We have 10 crystals that contain lutetium and want one with a band gap of 4.032 eV, allowing 0.200 eV. Calculations with r2SCAN+D3(BJ) in the unnamed code are made for one candidate at a time. Below is the formation energy of each candidate, taken from earlier calculations.

```
candidate          formation energy (eV/atom)
Lu4TeSeC2 (R3m)                        −0.739
LuGaO3 (Imm2)                          −2.909
BaLuIO2 (Cmcm)                         −3.081
Ba2LuSbO6 (Fm-3m)                      −3.019
LuBiS2O (P4/nmm)                       −1.941
LuInCu2O4 (P-3m1)                      −1.949
LuYAl2O6 (Imm2)                        −3.650
Lu2Zr2O7 (Fd-3m)                       −3.748
Lu2Si2O7 (P2_1/m)                      −3.500
LuSbO4 (I4_1/a)                        −2.595
```

A useful guide comes from earlier results for crystals that contain lutetium. Those with a higher formation energy mostly have a smaller band gap, so we pick candidates with this in mind.

The first candidate is Ba2LuSbO6, and its band gap comes out as 4.508 eV. Too high, then, and so the next candidate should have a higher formation energy. We take LuSbO4 (−2.595 eV/atom) and find 3.077 eV. The last two results, joined by a straight line, reach the target at a formation energy of roughly −2.878 eV/atom. LuGaO3, with −2.909 eV/atom, is the nearest candidate left, and its result is 3.973 eV. That is close enough to the target of 4.032 eV, so this crystal is our answer.